The target is a minimum direct gap of 0.50 eV, within 0.06 eV, and the candidates are 11 crystals of four elements. Calculations with PBEsol+D3 in SIESTA are run for one of them at a time.

We already know the mean atomic mass of all candidates, as follows.

```
candidate              mean atomic mass (u)
KAg2PS4 (I-42m)                       51.76
Al4SbAsP2 (R3m)                       45.82
SrBiIO2 (Cmcm)                        91.10
Ga4InAs4P (Cm)                        72.44
AlGaCu2Se4 (I-4)                      67.46
GaAgTeSe (I2_12_12_1)                 96.04
AlGa3As2P2 (Amm2)                     55.99
MgZn4SeS4 (R3m)                       49.30
Zn2HgTe2Se (I-4m2)                   110.92
Al3In2As3P2 (R3m)                     59.73
Mg2Zn3CdO6 (P3m1)                     37.76
```

In earlier results for crystals of four elements, the mean atomic mass and the minimum direct gap mostly move in opposite directions: a higher mean atomic mass tends to come with a smaller minimum direct gap. This informs which candidate we take.

1. For Mg2Zn3CdO6, the first candidate, the minimum direct gap is 1.44 eV.
2. That is too high, so we turn to a crystal with a higher mean atomic mass: AlGaCu2Se4, whose mean atomic mass is 67.46 u. It gives 0.75 eV.
3. Treating the last two results as lying on a straight line, we expect the target near a mean atomic mass of 78.22 u. We take Ga4InAs4P, whose mean atomic mass of 72.44 u is closest, and get 0.48 eV.

This crystal satisfies the requirement, and we can stop after three runs.